The target was a minimum direct gap of 2.02 eV for SrTiO3 (I4/mcm), with a tolerance of 0.01 eV, and the setting to find was the biaxial strain in the (001) plane. All runs used revPBE in FLEUR MaX-R8.1. I used structures that had been relaxed beforehand with PBE. I was limited to runs at -3.6, -2.4, -1.2 and 0 %, so no intermediate settings were tried.

The first run, at 0 %, gave 1.93 eV. The result from the first run, made at an end setting, was too low. Because no setting existed past that end, the search could only continue in one direction, and −1.2 % gave 2.02 eV. Since that was close enough to 2.02 eV, no further runs were needed.